At which shear strain between [100] and [001] does the minimum direct gap of Al2GaInN4 (I-42m) come to 2.827 eV, within 0.010 eV? Calculations with HSE06@PBE in GPAW answer the question. Before these calculations, we relax all crystal structures with PBE. The data set contains runs at 0, +2.25, +4.5 and +6.75 % only.

A first run at 0 % returns 2.927 eV. A value that is too high at the outermost setting leaves only one direction open. The search therefore tries +2.25 % next and obtains 2.911 eV. The value moves toward the target without reaching it. We continue to +4.5 % and obtain 2.867 eV. The last two runs, joined by a straight line, point to about +6.5 %. The closest available setting, +6.75 %, gives 2.794 eV. No setting meets the target. The results at +4.5 % and +6.75 %, two neighbouring settings, bracket 2.827 eV, but neither lies within the tolerance. The closest is +6.75 %, with 2.794 eV, and a straight line between the two results reaches the target at about +5.7 %.